The aim is to find the strain along a shortest lattice vector under uniaxial stress at which the film height of GeSb2Te4 (single layer) reaches 10.86 Å, within 0.01 Å. This is determined by calculations with PET-MAD-S 1.6 in UPET. Calculations are available only at the following settings: -1, 0, +1 and +2 %.

Run 1 is made at 0 % and gives 10.82 Å.

Too low so far. The direction cannot be inferred from a single run, so the next run is at -1 %, with a result of 10.86 Å. This meets the target: at -1 %, the value is 10.86 Å, found after two runs.